**Matching a required electronic permittivity within a set of crystals of three elements**

The search is for a crystal among 9 crystals of three elements whose electronic permittivity is 5.7 within 0.2. Calculations with PBEsol in VASP are done for one candidate at a time. From earlier calculations, minimum direct gap is available for every candidate and is given in the table below.

<table>
<tr><th>candidate</th><th>minimum direct gap (eV)</th></tr>
<tr><td>AlGa2N3 (Immm)</td><td>1.389</td></tr>
<tr><td>Al6PN5 (P31m)</td><td>3.147</td></tr>
<tr><td>YNbO4 (P2/c)</td><td>3.715</td></tr>
<tr><td>MgSiAs2 (Pna2_1)</td><td>1.538</td></tr>
<tr><td>KNbO3 (P4mm)</td><td>2.411</td></tr>
<tr><td>ZnAl2Se4 (spinel)</td><td>1.565</td></tr>
<tr><td>MgGa2O4 (spinel)</td><td>3.264</td></tr>
<tr><td>KLaTe2 (R-3m)</td><td>2.031</td></tr>
<tr><td>Na3VO4 (I-42m)</td><td>4.058</td></tr>
</table>

Previous results on crystals of three elements were used as a guide. For these, a larger minimum direct gap has mostly been accompanied by a lower electronic permittivity. The search begins with YNbO4. Its electronic permittivity comes out as 5.0. The value is too low. A candidate with a smaller minimum direct gap, MgGa2O4 at 3.264 eV, was calculated next and yields 3.7. Against expectation from minimum direct gap, the result for MgGa2O4 is further off. Thus minimum direct gap is not all that counts, and the search proceeds. As the result is below the target, KNbO3 was chosen next for its smaller minimum direct gap (2.411 eV). This gives 5.8. This is therefore the crystal that was being looked for, with the target of 5.7 met within tolerance.